### Finding a wanted density among crystals that contain titanium

Among 14 crystals that contain titanium, I look for one with a density of 4.235 g/cm³, allowing 0.300 g/cm³ either way. Each candidate is calculated separately with r2SCAN in the unnamed code.

For every candidate I already know the mean atomic mass, as the following table shows.

```json
[
  {"candidate": "Ti3MoSi4 (Pmmm)", "mean atomic mass (u)": 44},
  {"candidate": "TiS2 (rutile)", "mean atomic mass (u)": 37},
  {"candidate": "TiRuWC (P6_3mc)", "mean atomic mass (u)": 86},
  {"candidate": "Ti2CrB2 (P4/mbm)", "mean atomic mass (u)": 34},
  {"candidate": "ZrHfTi2S8 (Pmm2)", "mean atomic mass (u)": 52},
  {"candidate": "La2ScTiO6 (I4/m)", "mean atomic mass (u)": 47},
  {"candidate": "TiIrWMo (F-43m)", "mean atomic mass (u)": 130},
  {"candidate": "TiNiSi2 (Pmn2_1)", "mean atomic mass (u)": 41},
  {"candidate": "HfTi2VSi4 (Pmm2)", "mean atomic mass (u)": 55},
  {"candidate": "TiAl4 (R-3m)", "mean atomic mass (u)": 31},
  {"candidate": "Ba2SrTi3O9 (P4mm)", "mean atomic mass (u)": 43},
  {"candidate": "TiSi (NiAs type)", "mean atomic mass (u)": 38},
  {"candidate": "Ti3GeO8 (P4/mmm)", "mean atomic mass (u)": 29},
  {"candidate": "KScTi2O6 (P4/mmm)", "mean atomic mass (u)": 28}
]
```

Among crystals that contain titanium, a higher mean atomic mass mostly goes with a higher density, as earlier results show. This tells me which candidate to try.

The first candidate is HfTi2VSi4. Its density comes out as 5.989 g/cm³.

Too high, so the next candidate should have a lower mean atomic mass. I pick TiNiSi2, with 41 u, which gives 5.267 g/cm³.

Since the value is too high, I choose a crystal with a lower mean atomic mass, namely TiAl4 at 31 u. Its result is 3.166 g/cm³.

From the last two results, a straight line suggests a mean atomic mass near 36 u. I take TiS2, the nearest of those left at 37 u, and obtain 3.158 g/cm³.

The rule of thumb fails for TiS2: its result lies further from the target. So the mean atomic mass is only part of the picture, and I keep searching. To bring the value up, I go to a crystal with a higher mean atomic mass: TiSi (38 u). It gives 4.249 g/cm³.

That matches the target of 4.235 g/cm³, and I stop after five runs.